At which share of S replaced by Se does the volume per atom of SnS2 (Fd-3m) reach 27.00 Å³, within 0.20 Å³? Calculations with SevenNet-l3i5 in SevenNet answer this. The settings open to calculation are 0, 25, 62.5, 75 and 100 %, and no others.

First run at 100 %: 28.47 Å³. Run one, at the limit of the range, gave too high a value, which leaves the settings on one side. Of these, 75 % is next and yields 27.54 Å³. The last two runs, joined by a straight line, put the target at about 60 %. The run at 62.5 %, nearest available, gives 27.02 Å³. That is close enough to the target, so the search stops here.